At what pressure does the mean nearest-neighbour distance of Si4Ge4SnC (R3m) reach 2.287 Å, to within 0.002 Å? We answer this with PBEsol calculations in VASP 6.6.1. Calculations are available only at 0, 1, 2 and 4 GPa, so the answer has to be one of these settings.

We begin at 0 GPa and obtain 2.319 Å. Because pressure usually brings the atoms closer together and the current value is too high, the search moves to 2 GPa. The result there is 2.301 Å. The linear estimate from the last two runs is about 3.6 GPa. The nearest setting we can use is 4 GPa, giving 2.286 Å. This is within the tolerance, so the search ends here.